Calculations with PBEsol, done in VASP, are used to find the thickness of a film with (11-20) faces at which the work function of TiW2CN2 (P-6m2) comes to 4.434 eV, within a tolerance of 0.010 eV. For reference, the available settings are 4.3, 5.7, 7.2 and 8.6 Å, and no others.

At 5.7 Å, the first calculation yields 4.380 eV. That lies too low. To see how the value responds, a second run follows at 8.6 Å, giving 4.470 eV.

Since the runs at 5.7 Å and 8.6 Å bracket the target, we try 7.2 Å, which lies between them. The result is 4.438 eV. With this, the target of 4.434 eV is reached within the tolerance, and no further runs are needed.